A refractive index of 1.989, within 0.030, is wanted from one of 9 crystals that contain barium. Calculations with r2SCAN+D3(BJ) in the unnamed code test the candidates one after another.

Earlier calculations give the minimum direct gap of each candidate:

```
candidate           minimum direct gap (eV)
BaNaAgSnSe4 (C2)                        1.6
BaTiF6 (R-3m)                           5.2
BaBiAsO6 (P312)                         2.3
Ba2SnO4 (I4/mmm)                        3.9
Ba2LaTaO6 (C2/m)                        4.3
BaClF (P4/nmm)                          5.9
Ba2LaSbO6 (Fm-3m)                       5.0
BaCu2O2 (I4_1/amd)                      1.6
Ba2LaNbO6 (C2/m)                        3.7
```

Earlier results on crystals that contain barium show minimum direct gap and refractive index moving in opposite directions in most cases. So a larger minimum direct gap points to a lower refractive index.

1. We start with Ba2LaTaO6, which gives 2.078.
2. The result exceeds the target, so a larger minimum direct gap is needed. Ba2LaSbO6 has 5.0 eV and gives 1.999.

That matches the target of 1.989. The search ends here.